At which strain along a shortest lattice vector under uniaxial stress does the film height of GeBi2Te4 (single layer) come to 10.85 Å, within 0.01 Å? Calculations with PBEsol in GPAW answer this. Runs are available only at the following settings: -1, 0, +1 and +2 %.

The first calculation is done at 0 % and comes out at 10.93 Å.

Since the result lies above the target and one run says nothing about the trend, a second run is made at +1 %. It yields 10.89 Å.

From a straight line through the two latest results, the target should be reached at roughly +2.0 %. At +2 %, the nearest setting available, the result is 10.85 Å.

That is within the tolerance, so the search ends here.